The question is which pressure brings the mean nearest-neighbour distance of Li2CN2 (I4/mmm) to 1.5499 Å within 0.0030 Å. It is answered by runs with PBEsol in SIESTA. Runs are possible only at 0, 3, 6 and 9 GPa.

The search starts at 0 GPa. The result is 1.5865 Å. So far the value is too high. It is known that pressure usually brings the atoms closer together. This points to 6 GPa as the next setting. The result is 1.5479 Å. This meets the target of 1.5499 Å. The search took two runs.